### Searching crystals of space group Cmcm for a target transverse speed of sound

This entry identifies which of 14 crystals of space group Cmcm has a transverse speed of sound of 2.01 km/s, within 0.10 km/s. It calculates the transverse speed of sound for one candidate at a time with PBEsol in the unnamed code. Earlier calculations provide the mean nearest-neighbour distance of every candidate. The table shows these values.

| candidate | mean nearest-neighbour distance (Å) |
|---|---|
| Zr2HfAlN | 2.367 |
| ScZnNi | 2.540 |
| ThIr | 2.886 |
| Ni2W | 2.513 |
| V3Mo | 2.545 |
| CsAg2I3 | 2.978 |
| Al2SiO5 | 1.782 |
| BaInIO2 | 2.428 |
| RbBF4 | 1.645 |
| NiB | 1.935 |
| Rh2W | 2.667 |
| CaRuO3 | 2.044 |
| ScZnAu | 2.731 |
| ThAl2Pt | 2.775 |

In earlier results for crystals of space group Cmcm, the transverse speed of sound is mostly lower when the mean nearest-neighbour distance is larger. The candidates are chosen with this in mind.

Starting with CsAg2I3, the search obtains 1.01 km/s. Too low. A candidate with a smaller mean nearest-neighbour distance follows, namely Rh2W at 2.667 Å, and yields 3.20 km/s. By a linear estimate, the target corresponds to a mean nearest-neighbour distance of about 2.836 Å. Of the candidates left, ThIr with 2.886 Å comes closest and returns 1.25 km/s. The last two results, joined by a straight line, point to a mean nearest-neighbour distance of about 2.801 Å. ThAl2Pt (2.775 Å) lies nearest and gives 2.07 km/s. The crystal therefore fits the target, which ends the search.